We search for the pressure at which the lattice parameter a of TiSnTe4 (P-3m1) reaches 3.979 Å within 0.006 Å, computing each run with r2SCAN+rVV10 in VASP. We restrict the calculations to the settings 0, 1.5, 3, 4.5 and 6 GPa, since the setup admits no others.

The first run, at 4.5 GPa, gives 3.895 Å. The current value is too low. Since pressure usually shortens the lattice parameters, the search moves to 1.5 GPa, which gives 3.951 Å.

From a linear estimate through the last two points, the target lies at about 0.0 GPa. At the nearest setting, 0 GPa, we find 3.979 Å. This lies within the tolerance, and the search ends after three runs.